Among 9 crystals of space group Fm-3m, a crystal with a mean nearest-neighbour distance of 2.757 Å is sought, within a tolerance of 0.050 Å. Each candidate is calculated in turn, with PET-MAD-S 1.6 in UPET.

As a guide, the mean atomic mass of each candidate is tabulated below.

| candidate | mean atomic mass (u) |
|---|---|
| K2NaAlF6 | 24.22 |
| Cs2AgSbBr6 | 97.49 |
| Cs2CdPbBr6 | 106.49 |
| Ba2ZnWO6 | 61.99 |
| WMoO6 | 46.97 |
| Rb2PbClF6 | 52.76 |
| CaSiF6 | 22.77 |
| ScPb2PSe6 | 96.42 |
| K3As | 48.05 |

For crystals of space group Fm-3m, previous results indicate that the mean nearest-neighbour distance is mostly larger when the mean atomic mass is higher. This is used to order the candidates. The first calculation, for Ba2ZnWO6, yielded 2.137 Å. As the value is too low, the search moved to a higher mean atomic mass, choosing ScPb2PSe6 (96.42 u). The calculation gave 2.658 Å. The straight line through the two latest results met the target at a mean atomic mass of about 102.96 u, and Cs2CdPbBr6, at 106.49 u, was the nearest candidate left. It gave 3.042 Å. Drawing a straight line through the previous two results pointed to a mean atomic mass of about 99.02 u. Among those left, Cs2AgSbBr6 (97.49 u) was closest. Its result was 3.037 Å. After four runs, no crystal meeting the condition has been found. The results and the search rule together place the mean atomic mass of the wanted crystal between 96.42 u and 97.49 u, a range that no remaining candidate occupies. Nearest to the target of 2.757 Å was ScPb2PSe6, with 2.658 Å.